Locating a crystal with a set density of states near the Fermi level among films that contain tungsten

Among 12 films that contain tungsten, one with a density of states near the Fermi level of 0.349 states/eV per atom (tolerance 0.020 states/eV per atom) is sought. Candidates are calculated one by one using r2SCAN in the unnamed plane-wave code. The mean nearest-neighbour distance of each candidate is known from earlier calculations and is listed below.

| candidate | crystal structure | film | mean nearest-neighbour distance (Å) |
|---|---|---|---|
| WMoN(110) | P2/m | 7.4 Å | 2.096 |
| Ta3NbWC5(100) | – | 9 Å, W at the surface | 2.083 |
| TaW3Mo(010) | Fmm2 | 9.0 Å | 2.705 |
| WMoN2(11-20) | P3m1 | 7.3 Å | 1.983 |
| WSiGe(010) | Pmmn | 4.0 Å | 2.558 |
| W3AsC2(11-20) | – | 9 Å, As at the surface | 2.120 |
| W2SiC(11-20) | P-6m2 | 8.9 Å | 2.211 |
| VW3(010) | Cmmm | 8.9 Å | 2.644 |
| W2Si3Ge(010) | Amm2 | 11.5 Å | 2.541 |
| WO2(110) | P4_2/mnm | 10.5 Å | 1.942 |
| NbWSi2C4(11-20) | P3m1 | 4.7 Å | 1.890 |
| W2SiGe(11-20) | P-6m2 | 9.4 Å | 2.500 |

Among films that contain tungsten, a larger mean nearest-neighbour distance has mostly gone with a higher density of states near the Fermi level in earlier results, and the search uses this to choose the next candidate.

First candidate: NbWSi2C4(11-20). Calculated density of states near the Fermi level: 0.197 states/eV per atom. The result is too low. WMoN(110), with a larger mean nearest-neighbour distance (2.096 Å), follows and gives 0.595 states/eV per atom. The last two results, joined by a straight line, point to a mean nearest-neighbour distance of roughly 1.969 Å. Next: WMoN2(11-20) (1.983 Å), result 0.429 states/eV per atom. By a linear estimate the target corresponds to a mean nearest-neighbour distance of about 1.929 Å. The nearest remaining candidate, WO2(110) (1.942 Å), gives 0.353 states/eV per atom. The value agrees with 0.349 states/eV per atom within tolerance, which identifies this crystal as the one being searched for.